Screening films with (010) faces that contain tungsten for surface energy

Among 12 films with (010) faces that contain tungsten, the one sought has a surface energy of 2.5 J/m², allowing 0.1 J/m². Its surface energy is obtained candidate by candidate with PET-OMAD-S in UPET.

Earlier calculations give the mean nearest-neighbour distance of each candidate, as listed below.

```
candidate       crystal structure    film  mean nearest-neighbour distance (Å)
W2MoSi6(010)                 Immm   7.9 Å                                 2.55
TiWSi4(010)                  Amm2  10.0 Å                                 2.52
TaW(010)                     Cmmm   4.6 Å                                 2.66
Ta2WMoSi8(010)               Cmm2   4.0 Å                                 2.54
WMoSi2Ge2(010)               Amm2   7.0 Å                                 2.57
VWO4(010)                    Cmmm  10.1 Å                                 1.90
TiTaW2(010)                  Cmm2   6.9 Å                                 2.69
TiW(010)                     Cmmm   6.8 Å                                 2.67
W5Mo(010)                    Cmmm   4.5 Å                                 2.59
TiWAsP(010)                  Imm2   8.3 Å                                 2.44
Sr2ZnWO6(010)              P2_1/c  11.4 Å                                 2.00
W3Si4Ge2(010)                Fmm2  13.9 Å                                 2.56
```

Among films with (010) faces that contain tungsten, a larger mean nearest-neighbour distance has mostly gone with a higher surface energy in earlier results, and the search uses this to choose.

For TaW(010), the first candidate, the calculation gives 2.9 J/m². Too high a value calls for a smaller mean nearest-neighbour distance. The candidate TiWSi4(010), with 2.52 Å, is calculated next and gives 2.0 J/m². Joining the two latest results by a straight line points to a mean nearest-neighbour distance of roughly 2.60 Å. W5Mo(010), with 2.59 Å, is nearest among those left and yields 3.3 J/m². Linear estimate: a mean nearest-neighbour distance near 2.55 Å. The closest remaining candidate is W2MoSi6(010), at 2.55 Å, with a result of 2.5 J/m². With this result, the crystal sought has been found, and the search stops after four runs.